For Ge4Se3S (Pm), a minimum direct gap of 1.166 eV is targeted, with a tolerance of 0.040 eV. The biaxial strain in the (001) plane is varied, and each setting is calculated with GLLB-SC in GPAW. The crystal structures had been relaxed with rev-vdW-DF2 before these calculations. Runs could be carried out at -3, -2, -1 and 0 % and at no other setting.

Starting at 0 %, the calculation returns 1.636 eV. The first run was made at an extreme setting. Its result was too high. This left only the settings on one side as candidates. The next choice was −1 %, which gave 1.402 eV. A straight line through the last two runs reaches the target at about −2.0 %. The nearest available setting is −2 %, which gives 1.160 eV. The result meets the target of 1.166 eV within the tolerance. No further run is needed, and the search ends after three runs.